Finding the share of Al replaced by Ga that gives AlN (zinc blende) the wanted lattice parameter a

The lattice parameter a of AlN (zinc blende) should come to 4.527 Å, within 0.007 Å. I searched for the share of Al replaced by Ga that does this, using PBE in VASP 6.6.1. The calculations can only be done at 0, 25, 50, 87.5 and 100 %, so those are the values to pick from.

I began with a run at 50 %. It came out at 4.474 Å.

The value was too low. With one point I didn't know the direction, so I tried 25 %. That gave 4.437 Å.

From the last two runs, a linear estimate gives roughly 86 %. So I ran 87.5 %, the nearest setting. That gave 4.530 Å.

This lies within the tolerance of the target. The search took three runs.